Screening crystals of three elements by effective electron mass

The aim is to find, among 12 crystals of three elements, a crystal whose effective electron mass is 0.14 mₑ within 0.01 mₑ. We use PBE+D3(BJ) in SIESTA 5.4.2 and calculate one candidate at a time. All calculations start from structures relaxed with PBE. Here are the band gaps of the candidates, from calculations done before.

| candidate | band gap (eV) |
|---|---|
| SnSiO4 (I4_1md) | 1.925 |
| MgZn4O5 (R-3m) | 1.339 |
| AlInO3 (R32) | 2.289 |
| Sb4Te5Se (Cm) | 0.313 |
| Al3InO6 (Cm) | 3.018 |
| Zn2As2O7 (C2/m) | 1.822 |
| Si3Ge3N8 (C2) | 2.787 |
| Si4SnC5 (Imm2) | 0.870 |
| SiGe5N8 (R-3m) | 2.069 |
| SnSiO4 (Pmmm) | 1.254 |
| Si3Ge3N8 (R-3m) | 1.537 |
| MgZnSe2 (P6_3mc) | 1.744 |

Among crystals of three elements, a larger band gap has in earlier results mostly gone with a larger effective electron mass, and we use this to pick the next candidate.

Our first choice is Al3InO6, with a result of 0.33 mₑ.

Since the value is too high, we move to MgZn4O5, which has a smaller band gap (1.339 eV). The result is 0.20 mₑ.

A linear estimate from the last two results places the target near a band gap of 0.564 eV. The closest remaining candidate is Sb4Te5Se, with 0.313 eV. It gives 0.14 mₑ.

The search ends here, since this crystal is the one sought.